At what pressure is the lattice parameter a of Mo2SiGe3 (Pm) 6.278 Å, to within 0.008 Å? We find out with r2SCAN calculations in VASP 6.6.1. Runs are possible only at 0, 5, 10 and 15 GPa.

Starting at 5 GPa, the calculation returns 6.217 Å. The current result is too low. It is known that pressure usually shortens the lattice parameters. This points to 0 GPa, which gives 6.278 Å. The result is close enough to the target of 6.278 Å. The search stops here.